## Selecting among crystals that contain aluminium by formation energy

Among 10 crystals that contain aluminium, one is to be found whose formation energy equals -0.4542 eV/atom within a tolerance of 0.0500 eV/atom. The candidates are calculated one after another, with PBEsol in VASP.

The mean atomic mass of each candidate is already known and is listed below.

```
candidate   structure  mean atomic mass (u)
KAlSn2O6       P4/mmm                 39.95
HfTiAl3C4       P-6m2                 39.48
MnAl6            Cmcm                 30.98
AlGaBN3          P3m1                 24.92
Mg2NbAlO6       Fm-3m                 26.45
Zr3Hf2Al          R32                109.61
Al6Te7         P2_1/m                 81.16
AlGaAsN    I2_12_12_1                 46.41
Al5NiRu           R3m                 42.10
Al6CuW         P4/mmm                 51.16
```

Among crystals that contain aluminium, a higher mean atomic mass has mostly been found to go with a higher formation energy. The choice of candidates is guided accordingly. For Al5NiRu, taken first, the formation energy comes out as -0.2335 eV/atom. A value above the target calls for a crystal with a lower mean atomic mass. The choice falls on HfTiAl3C4 (39.48 u), which yields -0.4854 eV/atom. This result is within the tolerance of the target, so the search among the crystals is complete.